Using VASP with PBE, candidates from 12 crystals of space group P-43m are calculated one by one until one has a density of 4.14 g/cm³ within 0.10 g/cm³. The table below lists the mean atomic mass of each candidate, which is already known.

| candidate | mean atomic mass (u) |
|---|---|
| Si3GeC4 | 26 |
| Al4As3P | 45 |
| CuAg3I4 | 112 |
| GaAl3N4 | 26 |
| MgCd3O4 | 53 |
| Ta3SiC4 | 77 |
| Li4ZnCd3P4 | 46 |
| CuAg3Cl4 | 66 |
| Y3ZnTlAs4 | 93 |
| CuAg3Br4 | 88 |
| In3BP4 | 60 |
| In7Cu4Sn | 98 |

The choice is guided by earlier results for crystals of space group P-43m: where the mean atomic mass is higher, the density is mostly higher too. For Al4As3P, the first candidate, the density is 3.31 g/cm³. Since the result falls short of the target, In3BP4 follows, with a higher mean atomic mass of 60 u, and yields 4.53 g/cm³. Drawing a straight line through the last two points suggests a mean atomic mass of roughly 55 u, so MgCd3O4 (53 u) is next. It gives 5.62 g/cm³. This time the rule fails: MgCd3O4 moves away from the target, so more than mean atomic mass is at play. The search proceeds. With the value too high, Li4ZnCd3P4 is tried next for its lower mean atomic mass of 46 u. Result: 4.18 g/cm³. With a result matching 4.14 g/cm³, this crystal is the one looked for. It took four runs.